The task is to find, among 10 crystals of three elements, one with a minimum direct gap of 0.60 eV ± 0.09 eV. Candidates are calculated one after another with r2SCAN in GPAW. The following values of mean nearest-neighbour distance come from earlier calculations on the candidates.

\begin{tabular}{lrr}
\hline
candidate & structure & mean nearest-neighbour distance (Å) \\
\hline
In2AsP & P3m1 & 2.58 \\
GaBAs2 & R3m & 2.18 \\
Ga3InAs4 & Amm2 & 2.48 \\
TaCu3S4 & P-43m & 2.33 \\
AlB3As4 & Amm2 & 2.13 \\
Sc2AlN3 & I4/mmm & 2.09 \\
ScGaN2 & R-3m & 2.17 \\
Si2GeSn & P-4m2 & 2.48 \\
ScInO3 & P3m1 & 2.11 \\
Zn2FeH6 & Fm-3m & 1.68 \\
\hline
\end{tabular}

The choice of candidates is guided by a trend seen in earlier results for crystals of three elements: where the mean nearest-neighbour distance is larger, the minimum direct gap is mostly smaller.

ScGaN2 is calculated first, and its minimum direct gap is 3.32 eV. The result lies above the target, which points to a larger mean nearest-neighbour distance. The next candidate is In2AsP, with 2.58 Å, and it gives 0.53 eV. That is within the tolerance, so this is the crystal the search was meant to find.